Selecting from crystals of four elements by maximum zone-centre phonon frequency without LO shift

Which of 12 crystals of four elements has a maximum zone-centre phonon frequency without LO shift of 641.6 cm⁻¹, within 10.0 cm⁻¹? We calculate the maximum zone-centre phonon frequency without LO shift one candidate at a time with PET-MAD-S 1.6 in UPET 0.3.1. The table below lists the bulk modulus for every candidate, taken from earlier calculations.

```
candidate            bulk modulus (GPa)
K2ZrWS6 (P4/mmm)                   78.8
TaWMo3P5 (P3m1)                   200.6
Ti3Ta3Al2C4 (P-3m1)               160.5
Hf2GeSnC2 (Imm2)                  120.0
NbW3C2N2 (Pmm2)                   299.3
Na2CdAu4S4 (Ibam)                  33.3
Y2ScInN4 (R3m)                    166.2
BaCaAg2Si2 (Pmm2)                  51.0
CsYCdN2 (P-4m2)                    40.9
Mg7Te5SeS (Cm)                     39.1
Ga2In4As3P3 (Cm)                   62.9
Ba4ScNbSe8 (C2/m)                  46.9
```

We let earlier results for crystals of four elements guide the choice. In those, the ones with a higher bulk modulus mostly have a higher maximum zone-centre phonon frequency without LO shift.

We start with Ga2In4As3P3, whose maximum zone-centre phonon frequency without LO shift comes out as 327.7 cm⁻¹. That is too low, so the next candidate should have a higher bulk modulus: TaWMo3P5, with 200.6 GPa. It gives 434.2 cm⁻¹. The value falls short, so we look for a higher bulk modulus. NbW3C2N2 has 299.3 GPa and gives 647.2 cm⁻¹. That lies close enough to 641.6 cm⁻¹, so this is the crystal the search was meant to find.